Searching among crystals that contain sulfur for a chosen effective electron mass

Here the search runs over 15 crystals that contain sulfur: the aim is an effective electron mass of 1.170 mₑ, within 0.010 mₑ, and each candidate is calculated on its own with PBE in FLEUR. The crystal structures had already been relaxed with r2SCAN before these calculations were made. The minimum direct gap of every candidate is known from earlier calculations and is listed here.

| candidate | structure | minimum direct gap (eV) |
|---|---|---|
| YTlS2 | R-3m | 2.522 |
| Au2S | Pn-3m | 2.117 |
| InTlS2 | R-3m | 1.157 |
| GaCdS2Cl | P2/m | 0.767 |
| AlCdS2Cl | P2/m | 1.559 |
| Rb2S | antifluorite | 2.382 |
| HfSnSO2 | P4/mmm | 0.732 |
| MgPb2SeS2 | I4/mmm | 1.276 |
| ZrSO | half-Heusler | 1.582 |
| BeHgS2 | R3m | 0.853 |
| MgHgS2 | R3m | 0.781 |
| BaCu2S2 | I4/mmm | 0.521 |
| BaAg2S2 | I4/mmm | 1.030 |
| PbS | rock salt | 0.438 |
| TlBiS2 | R-3m | 0.485 |

Previous results for crystals that contain sulfur suggest a useful rule: where the minimum direct gap is larger, the effective electron mass is mostly larger too. The search makes use of this.

The first candidate is HfSnSO2, with an effective electron mass of 0.132 mₑ.

The last result is too low. Going to a larger minimum direct gap means Rb2S, with 2.382 eV, and its result is 0.344 mₑ.

To bring the value up, the next choice has a larger minimum direct gap: YTlS2, at 2.522 eV, giving 1.173 mₑ.

That settles it: this is the crystal that meets the target of 1.170 mₑ.